# Films with (001) faces screened for a target surface energy

This search covers 14 films with (001) faces. The goal is a surface energy of 0.46 J/m², within 0.10 J/m². Candidates are calculated one at a time with PBEsol in GPAW.

Previous calculations provide the mean nearest-neighbour distance for all candidates. They are listed in the following table.

```
candidate      crystal structure    film  mean nearest-neighbour distance (Å)
CsBr(001)              rock salt  10.8 Å                                3.570
Ba2PbO4(001)              I4/mmm   6.6 Å                                2.346
Ta2NbC3(001)                Immm   9.4 Å                                2.162
PbSe(001)              rock salt  15.4 Å                                2.930
TaNb2Al9(001)               Immm  17.2 Å                                2.696
Rh(001)                      fcc   9.4 Å                                2.633
Si(001)                 I4_1/amd   9.8 Å                                2.425
YAs(001)               rock salt  23.0 Å                                2.850
MoGe2(001)                I4/mmm  12.3 Å                                2.657
SrS(001)               rock salt  17.9 Å                                2.967
AgCl(001)              rock salt   8.2 Å                                2.698
CuAu2(001)                  C2/c   4.6 Å                                2.661
TiSiGe(001)                 P2/c   6.3 Å                                2.462
Mg2ZnO3(001)              I4/mmm   6.3 Å                                2.094
```

For films with (001) faces, earlier results link two properties. A larger mean nearest-neighbour distance mostly comes with a lower surface energy. We pick candidates with this in mind. The first candidate is YAs(001). Its surface energy comes out as 0.77 J/m². This is too high. So we pick a crystal with a larger mean nearest-neighbour distance: SrS(001), with 2.967 Å. It gives 0.44 J/m². This crystal meets the tolerance. The search ends after two runs.